## Screening of crystals that contain sulfur for a chosen band gap

The question here is which of 14 crystals that contain sulfur has a band gap of 4.458 eV, within 0.100 eV. I calculated the band gap for one candidate at a time with DD-r2SCANH in the unnamed plane-wave code. The crystal structures were relaxed beforehand with a different method, HSE06. The search draws on the known mean atomic mass of each candidate, given in this table.

| candidate | mean atomic mass (u) |
|---|---|
| AlAgS2 (P3m1) | 49.74 |
| InCu2BS4 (I-4) | 47.62 |
| AgGaS2 (I-42d) | 60.43 |
| WMoS6 (P4/n) | 59.02 |
| Ba2HfSe2S2 (I4/mmm) | 96.46 |
| Zn2HgS3 (P1) | 71.25 |
| AgGaS2 (P3m1) | 60.43 |
| Li2InBS4 (I-4) | 33.47 |
| CdS (zinc blende) | 72.23 |
| Al2GaAg3S6 (P31m) | 53.30 |
| ZnGeS3 (R-3) | 46.84 |
| MgS (zinc blende) | 28.18 |
| LiAgB2S4 (I-4) | 33.08 |
| Mg2CdS3 (Cc) | 42.87 |

Among crystals that contain sulfur, a higher mean atomic mass has mostly gone with a smaller band gap in earlier results. This guided the choice of candidates. A first calculation for CdS gave 2.600 eV. To bring the value up, I chose ZnGeS3, whose mean atomic mass is lower at 46.84 u. Its result was 2.194 eV. Contrary to the rule, ZnGeS3 took the value further from the target, which shows that the mean atomic mass alone does not decide. As the result was below the target, the next candidate needed a lower mean atomic mass. MgS, with 28.18 u, gave 5.691 eV. From the last two results, a linear estimate pointed to a mean atomic mass of about 34.76 u. Among the remaining candidates, Li2InBS4 was closest, with 33.47 u, and its result was 4.835 eV. The value was too high. Mg2CdS3 has a higher mean atomic mass (42.87 u) and gave 4.504 eV. This crystal is the one that was sought, and the search ended after five runs.